## Setting the volume per atom of RbI (rock salt) by means of the share of Rb replaced by Li

At what share of Rb replaced by Li does the volume per atom of RbI (rock salt) come to 47.9 Å³, within 1.0 Å³? Calculations with PBEsol in Quantum ESPRESSO 7.5 provide the answer. Only a fixed set of settings could be run, namely 0, 25, 50, 75 and 100 %.

The first run, at 100 %, gave 25.7 Å³. Since the first result, taken at the outermost setting, was too low, only one direction was left to explore. The next run used 75 % and returned 33.7 Å³. A straight line through the last two runs reaches the target at about 31 %. The nearest available setting is 25 %, and it gave 44.4 Å³. The last two runs, joined by a straight line, point to about 9 %. I therefore calculated at 0 % and obtained 48.5 Å³. The result meets the target of 47.9 Å³ within the tolerance, which ended the search after four runs.

I list the runs here in the order in which they were performed.

\begin{tabular}{lr}
\hline
share replaced (\%) & volume per atom (Å³) \\
\hline
100 & 25.7 \\
75 & 33.7 \\
25 & 44.4 \\
0 & 48.5 \\
\hline
\end{tabular}